# Mg2Al3InO8 (Cm): the minimum direct gap as a function of the biaxial strain in the (100) plane

The aim is to find the biaxial strain in the (100) plane at which Mg2Al3InO8 (Cm) has a minimum direct gap of 3.22 eV, to within 0.01 eV. Each run uses PBEsol+D3(BJ) in SIESTA. Prior to the calculations, each structure was relaxed using PBEsol. Runs can be performed at -2.4, -1.6, -0.8 and 0 % and at no other settings.

At 0 %, the starting point, the result is 3.07 eV. A value too low at the extreme setting leaves settings on one side only. Of these, -1.6 % comes next. Its result is 3.23 eV. At -1.6 %, with 3.23 eV, the target of 3.22 eV is met after two runs.